# Dependence of the mean nearest-neighbour distance of MgF2 (fluorite) on strain along [110] under uniaxial stress

The aim was to find the strain along [110] under uniaxial stress at which the mean nearest-neighbour distance of MgF2 (fluorite) reached 2.1173 Å, within 0.0020 Å. This was determined by calculations with rSCAN in VASP. Runs were possible only at the following settings: -3, -2, -1 and 0 %.

At -2 %, the initial calculation yielded 2.0924 Å. The current value was too low, and because stretching a crystal usually moves its atoms apart, the search turned to the side this implied. At 0 % the result was 2.1186 Å.

This met the target of 2.1173 Å within the tolerance, and no further runs were made. Interpolation between the runs indicated that exactly 2.1173 Å would be reached at about -0.10 %.